### Searching crystals of space group F-43m for a chosen maximum zone-centre phonon frequency without LO shift

Which of 12 crystals of space group F-43m has a maximum zone-centre phonon frequency without LO shift of 353 cm⁻¹, within 10 cm⁻¹? The maximum zone-centre phonon frequency without LO shift is calculated with PBEsol in GPAW, one candidate at a time.

Earlier calculations already give the volume per atom of each candidate. The table below lists them.

| candidate | volume per atom (Å³) |
|---|---|
| BaCaMgTeO6 | 12.6 |
| KAl2Ga | 21.3 |
| TiInFeCo | 13.3 |
| LiMgPdSn | 16.6 |
| LuYCuOs | 18.8 |
| HfInFeCo | 14.5 |
| CsRbTeI6 | 43.0 |
| Li2GaRh | 13.1 |
| Cd2AgSn | 21.3 |
| ZrInFeCo | 14.7 |
| BeCoNiGe | 10.3 |
| AlNiRuW | 13.2 |

Among crystals of space group F-43m, a larger volume per atom usually goes with a lower maximum zone-centre phonon frequency without LO shift. The search uses this as a guide. The search opens with Li2GaRh. Its maximum zone-centre phonon frequency without LO shift is 442 cm⁻¹. That is too high, so the next candidate should have a larger volume per atom. The choice is LiMgPdSn, whose volume per atom is 16.6 Å³. It gives 355 cm⁻¹. This crystal matches 353 cm⁻¹ closely enough. The search is over.